Among 12 crystals of space group P2/m, a crystal is sought with an effective electron mass of 0.14 mₑ, within a tolerance of 0.03 mₑ. The effective electron mass of each candidate is calculated in turn with PBE, using CP2K.

The table below lists the minimum direct gap of each candidate, taken from earlier calculations.

```
candidate	minimum direct gap (eV)
YSc2AlN4	0.300
CdCuF3	0.991
GeSn3O8	0.429
NaLiCo2O4	0.830
MgCuF3	1.859
YGa2InN4	0.549
TlCu7O4	0.723
InAg7O4	1.041
Y4PClO4	1.654
CaCuF3	2.354
Mg4SiSnO8	3.347
InCu2BiO4	1.623
```

Previous results for crystals of space group P2/m indicate that the effective electron mass is mostly larger where the minimum direct gap is larger. This relation informs the selection.

The first calculation, for Y4PClO4, gives an effective electron mass of 0.71 mₑ. This result is too high, so a crystal with a smaller minimum direct gap is taken next: YGa2InN4, with a minimum direct gap of 0.549 eV. It gives 0.15 mₑ. This identifies the crystal sought, and the search concludes after two runs.